The question is which of 9 crystals of space group I-42m has a volume per atom of 10.617 Å³, within 0.600 Å³. We calculate the volume per atom with MACE-MPA-0 in MACE 0.3.16, one candidate at a time. For each candidate we already know the mean atomic mass, as shown below.

```
candidate   mean atomic mass (u)
ZnAu2SnSe4                   112
LiLaSn2O6                     48
Zr2HfSnO8                     51
Mg4SnPbP4                     55
CaSn2PbO6                     58
NaLaHf2O6                     61
BeCdPb2As4                   104
SrMgTi2O6                     30
HfTiGe2O8                     42
```

A useful guide comes from earlier results for crystals of space group I-42m: where the mean atomic mass is higher, the volume per atom is mostly larger as well.

The search begins with LiLaSn2O6, with a volume per atom of 13.044 Å³.

That is too high, so the next candidate should have a lower mean atomic mass. We chose HfTiGe2O8, whose mean atomic mass is 42 u, and it gives 10.610 Å³.

This is within the tolerance, so this crystal is the one sought.